We determine the biaxial strain in the (001) plane at which the minimum direct gap of TiGe2O6 (C2) reaches 6.878 eV to within 0.006 eV, using PBE0 calculations in VASP. The crystal structures had previously been relaxed with PBEsol. Runs are available exclusively at 0, +0.75, +1.5 and +2.25 %, and no intermediate settings were examined.

A first run is performed at +1.5 % and gives 6.831 eV. As the result lies below the target and the direction of change is not yet known, a second calculation is carried out at +0.75 %. It gives 6.861 eV.

From a linear estimate through the last two points, the target should lie at roughly +0.32 %. At 0 %, the closest available setting, we obtain 6.889 eV. The target of 6.878 eV is bracketed by the neighbouring settings 0 % and +0.75 %, but both results lie outside the tolerance. The best available setting is 0 %, which gives 6.889 eV, and a straight-line interpolation puts the target at approximately +0.29 %.